Among 8 crystals of three elements, we look for a band gap of 5.12 eV, allowing a tolerance of 0.10 eV. The band gap is computed with r2SCAN+D3(BJ)-ATM in the unnamed plane-wave code, one candidate at a time. Relaxation of the crystal structures had been carried out earlier, with r2SCAN.

The table below lists the known mean atomic mass of every candidate.

```
candidate	structure	mean atomic mass (u)
Ta5NbO15	P1	58.9
ZrSiO4	P2	30.6
Zn4SeS3	P3m1	54.6
HfGeSe	P4/nmm	110.0
Zr3HfSi8	Pm	56.4
KCd4As3	R-3m	89.2
Al2In3P5	R3m	55.3
VAg3O4	I-42m	54.8
```

The choice of the next candidate follows a tendency seen in earlier results for crystals of three elements, where a higher mean atomic mass mostly goes with a smaller band gap. A first calculation for Zr3HfSi8 yields 0.00 eV. With the result below the target, we continue with ZrSiO4, whose mean atomic mass is lower at 30.6 u. It gives 5.11 eV. This value agrees with the target of 5.12 eV within the tolerance, so this crystal is the one looked for.